**Finding a crystal with a target band gap among crystals of three elements**

We screen 10 crystals of three elements for a band gap of 0.6 eV, allowing 0.1 eV, with sequential v2-sregTM calculations in VASP 6.6.1. A preceding relaxation with HSE06 provides the crystal structures used here. The following table gives the known mean atomic mass of each candidate.

| candidate | structure | mean atomic mass (u) |
|---|---|---|
| CaPb2O5 | C2/c | 67 |
| Ga2In3P5 | I-4m2 | 64 |
| TiSiO4 | F-43m | 23 |
| AlWO4 | C2/m | 46 |
| MgSiAs2 | I-42d | 51 |
| CaSn2O5 | C2/c | 45 |
| CaCu2S2 | P-3m1 | 46 |
| SrW2O6 | C2/m | 61 |
| ZnSiN2 | Pna2_1 | 30 |
| BaZrO3 | I4/mcm | 55 |

The choice of candidates follows a trend seen in earlier results for crystals of three elements. In these, a higher mean atomic mass usually comes with a smaller band gap.

For SrW2O6, the first candidate, the calculation gives 1.5 eV. This is too high, so we turn to a crystal with a higher mean atomic mass: CaPb2O5, with a mean atomic mass of 67 u, gives 0.6 eV. This crystal is therefore the one we look for, and the search ends.